To find the strain along [1-100] under uniaxial stress at which TiAlWC (P-6m2) has a uniaxial stress of -1.631 GPa (within 0.300 GPa), I ran PET-MAD-S 1.6 calculations in UPET. We can run the calculations at -1, -0.5, +0.5 and +1 % and at no other setting.

Starting at +0.5 %, the result is 1.315 GPa. So far the value is too high. The next setting follows from the fact that more stretching needs more tensile stress, which points to -0.5 %. Its result is -1.450 GPa. That meets the target within the tolerance, and the search ends there.